# Setting strain along [111] under uniaxial stress to reach a chosen volume per atom in In2O3 (Ia-3)

At which strain along [111] under uniaxial stress does the volume per atom of In2O3 (Ia-3) reach 13.07 Å³, within 0.01 Å³? This is determined here through PBEsol calculations in GPAW 26.7.0. The admissible settings are limited to -2.25, -1.5, -0.75 and 0 %.

At −2.25 %, the initial calculation yields 12.98 Å³. At this stage the result is too low. It is known that stretching a crystal usually gives it more volume. The search therefore moves to −0.75 %, where the value is 13.04 Å³. A straight line through the last two runs reaches the target at about 0.00 %. The nearest available setting, 0 %, gives 13.07 Å³. The value is sufficiently close to the target of 13.07 Å³, and the search is complete after three runs.